For Sr2BrN (R-3m), the lattice parameter a depends on the share of Sr replaced by Ba. Runs with PET-OMAD-S in UPET 0.3.1 are used to find where it equals 3.994 Å, within 0.010 Å. The available runs are limited to 0, 25, 50, 75 and 100 %.

The first run, at 100 %, gives 4.093 Å.

With the first run at the edge of the range and its value too high, one side of the range is closed. The next run is at 50 %. Its value is 4.000 Å. The tolerance is satisfied. The search therefore ends.